Locating a crystal with a given minimum direct gap among crystals that contain nitrogen

Using SIESTA with vdW-DF-C09, we calculate the minimum direct gap of 11 crystals that contain nitrogen, one at a time, looking for a value of 1.335 eV within 0.100 eV.

The table below lists the mean nearest-neighbour distance of every candidate, taken from earlier calculations.

\begin{tabular}{lrr}
\hline
candidate & structure & mean nearest-neighbour distance (Å) \\
\hline
ZrNCl & R-3m & 2.332 \\
ScAlN2 & P4/mmm & 2.153 \\
Sr2ZrHfN4 & C2/m & 2.342 \\
ScGa5N6 & Cm & 1.967 \\
TiSiN2O & Cc & 1.722 \\
CdN2 & Pna2\_1 & 1.694 \\
YSc2In2N5 & I4mm & 2.270 \\
InAlN2 & P3m1 & 1.967 \\
AlN & wurtzite & 1.900 \\
BN & P6\_3/mmc & 1.458 \\
YIn2N3 & Immm & 2.343 \\
\hline
\end{tabular}

To guide the choice, we rely on earlier results for crystals that contain nitrogen: where the mean nearest-neighbour distance is larger, the minimum direct gap is mostly smaller. The search begins with ZrNCl, for which the result is 2.079 eV. To bring the value down, we pick a crystal with a larger mean nearest-neighbour distance: YIn2N3, at 2.343 Å. This gives 0.482 eV. The value lies below the target, and the next choice is therefore Sr2ZrHfN4, with a smaller mean nearest-neighbour distance of 2.342 Å. Its result is 0.663 eV. After three runs, the search stops without a match. Judging by the results so far and the rule that guided the search, the crystal we want should have a mean nearest-neighbour distance between 2.332 Å and 2.342 Å, but none of the untried candidates falls in that range. The closest result was that of Sr2ZrHfN4, at 0.663 eV.